Task: find the biaxial strain in the (001) plane at which the strain normal to the plane of ScTaMo2 (P2/m) reaches 2.334 %, within 0.200 %. Each run calculates the strain normal to the plane with PBE in VASP. Each run must use one of the following settings: -2, -1, +1 and +2 %.

The first run, at +1 %, gives -1.073 %. The value is too low, and a crystal that is stretched in a plane usually gets thinner across it. The next setting is therefore -2 %, with a result of 2.253 %. That is close enough to 2.334 %, and no further runs are made.